**Determination of the pressure required for a target volume per atom in TiCo6Mo (P-6m2)**

The pressure at which the volume per atom of TiCo6Mo (P-6m2) reaches 11.072 Å³, within 0.030 Å³, was determined from r2SCAN calculations performed with VASP 6.6.1. No runs are possible at settings other than 0, 4, 8 and 16 GPa.

At 4 GPa, a value of 10.982 Å³ was obtained. The value obtained so far was too low. Since pressure lowers the volume per atom, the search moved to 0 GPa, which gave 11.144 Å³. The search ends without a suitable setting. The target of 11.072 Å³ lies between the results for the neighbouring settings 0 GPa and 4 GPa, but neither of them is within the tolerance. The closest result, 11.144 Å³, is obtained with 0 GPa. Linear interpolation between the two results places the target at approximately 1.8 GPa.